At which pressure does Zr2HfGeO8 (Amm2) have a minimum direct gap of 2.65 eV, within 0.01 eV? To find out, we run PBEsol calculations in CP2K at several settings. The calculations use crystal structures that had already been relaxed with another method, r2SCAN. Calculations are available only at 0, 1.5, 3, 4.5 and 6 GPa, so the answer has to be chosen from among these settings.

The search opens with a run at 0 GPa, which gives 2.61 eV.

We started at one end of the available settings, and the value there is too low. Only the settings on the opposite side can help, so the next run uses 1.5 GPa and yields 2.65 eV.

That is close enough to the target, and the search is complete after two runs.